## Finding a crystal with a chosen minimum direct gap among crystals of space group P3m1

Aim: a crystal among 12 crystals of space group P3m1 with a minimum direct gap of 1.2 eV, within 0.1 eV. Method: revPBE in SIESTA, one candidate at a time.

Known beforehand is the mean atomic mass of each candidate, as listed here:

| candidate | mean atomic mass (u) |
|---|---|
| InAgPCl | 72.28 |
| YScN2 | 40.47 |
| Pb2SeS | 131.36 |
| GaAl3N4 | 25.84 |
| ZrHfTiPb3O9 | 72.21 |
| Zn2Cd4TeS5 | 72.36 |
| Y3GaN4 | 49.06 |
| Ga6AsP5 | 54.01 |
| ZnBeSe2 | 58.08 |
| AlGaIn2N4 | 47.80 |
| CdZnS2 | 60.48 |
| Al2AsP | 39.96 |

I guide the choice by a trend seen in earlier results for crystals of space group P3m1: those with a higher mean atomic mass mostly have a smaller minimum direct gap. For the first candidate, Zn2Cd4TeS5, the result is 0.4 eV. With the result below the target, I go to a lower mean atomic mass and calculate Y3GaN4 (49.06 u). It gives 1.2 eV. The result is close enough to 1.2 eV, so this crystal is my answer.